The target here is a band gap of 2.479 eV for InBO3 (R-3c), accepted within 0.005 eV. Runs at different values of the biaxial strain in the (0001) plane are calculated with PBE in SIESTA until one meets it. No run can be made at settings other than -1.5, -1, -0.5 and 0 %.

The starting point is -1.5 %, and the result there is 2.579 eV. With the first run at the edge of the available settings already too high, the search can only continue in one direction. It proceeds to -1 %, where the result is 2.551 eV. A linear estimate from the last two results places the target near +0.29 %. The next run is therefore at 0 %, the closest setting available, and it gives 2.482 eV. This value matches 2.479 eV within the tolerance, which ends the search.